The aim is to find the biaxial strain in the (001) plane at which the mean nearest-neighbour distance of BaTiO3 (P4mm) reaches 2.1013 Å, within 0.0020 Å. This is determined from PBE calculations in Quantum ESPRESSO. The available settings are limited to -1, 0, +1 and +2 %.

Starting at 0 %, the result is 2.0897 Å.

The value so far is too low. Since stretching a crystal usually moves its atoms apart, the next setting is +1 %, which gives 2.1002 Å.

The result lies close enough to the target of 2.1013 Å, so no further run is needed.